# Finding a target bulk modulus among crystals that contain zirconium

Question: which of 11 crystals that contain zirconium has a bulk modulus of 254 GPa, within 5 GPa? The bulk modulus is calculated with PET-OMAD-S in UPET 0.3.1, one candidate at a time.

Below is the formation energy for each candidate, taken from earlier calculations.

| candidate | structure | formation energy (eV/atom) |
|---|---|---|
| ZrHf2C3 | I4/mmm | -0.9826 |
| Zr3HfN4 | P-6m2 | -1.9317 |
| Zr2TiNbSi8 | Amm2 | -0.6803 |
| ZrTi2W3N6 | P3m1 | -1.0248 |
| ZrTa3Si4 | Pm | -0.6502 |
| ZrHfTi2N4 | R3m | -1.9301 |
| Zr3Pd5 | P4/mmm | -0.7520 |
| Zr2SiGe3N8 | Cm | -0.6273 |
| ZrTiSi2 | Pmmm | -0.6002 |
| Mg2ZrTiS6 | R3 | -1.4250 |
| Zr3Hf5N8 | Cm | -1.9583 |

For crystals that contain zirconium, a higher formation energy mostly goes with a lower bulk modulus. We use this to pick the next candidate. The search begins with Zr3Pd5, whose bulk modulus is 149 GPa. Too low. Next comes a crystal with a lower formation energy, Mg2ZrTiS6 (-1.4250 eV/atom). Result: 75 GPa. The result for Mg2ZrTiS6 moved away from the target. This goes against the rule of thumb. So the formation energy is not all that counts. The search goes on. Since the result is too low, the next candidate has a lower formation energy. This is Zr3Hf5N8, with -1.9583 eV/atom. Its result: 257 GPa. The tolerance is met, so this is the crystal we wanted.